Among 9 films with (10-10) faces, we look for an ionisation energy of 5.451 eV within 0.080 eV. Candidates are run one after another, with PBEsol in GPAW. Earlier calculations provide the following values of band gap for the candidates.

| candidate | crystal structure | film | band gap (eV) |
|---|---|---|---|
| Li3P(10-10) | P6_3/mmc | 10.9 Å | 0.363 |
| ScAl2InO6(10-10) | P-3m1 | 11.2 Å | 1.913 |
| Zn3SeS2(10-10) | – | 10 Å, Se at the surface | 1.798 |
| NaS(10-10) | P-62m | 17.5 Å | 0.203 |
| GaAs(10-10) | wurtzite | 6.9 Å | 1.069 |
| Sc2GaInO6(10-10) | P-3m1 | 8.7 Å | 2.026 |
| MgO(10-10) | wurtzite | 17.2 Å | 2.919 |
| Zn3Te2O(10-10) | – | 11 Å, O at the surface | 0.627 |
| K2Sn2AsP(10-10) | – | 7 Å, P at the surface | 0.425 |

Earlier results show a trend for films with (10-10) faces. A larger band gap usually comes with a higher ionisation energy. We choose candidates with this in mind.

1. For Li3P(10-10), the first candidate, the ionisation energy is 3.806 eV.
2. That falls short. A larger band gap should help, so we take ScAl2InO6(10-10) with 1.913 eV. It yields 5.783 eV.
3. A line through the last two points suggests a band gap of roughly 1.653 eV. Among those left, Zn3SeS2(10-10) is closest at 1.798 eV and gives 5.477 eV.

This crystal is the one we were looking for.